This problem asks for the biaxial strain in the (111) plane that brings the minimum direct gap of ZnO (zinc blende) to 1.442 eV, within 0.020 eV. Each run is a G0W0@PBE calculation in VASP. Prior to the calculations, each crystal structure had been relaxed with PBEsol. Only the settings 0, +1.5, +3 and +4.5 % are available for the runs.

The first run, at 0 %, gives 1.797 eV.

The first run, at the extreme setting, gave a value that was too high, which leaves only one direction open. The run at +3 % comes next and yields 1.574 eV.

The straight line through the two most recent results meets the target at roughly +4.8 %. At +4.5 %, the nearest setting available, the result is 1.437 eV.

This is within the tolerance, and the search ends here.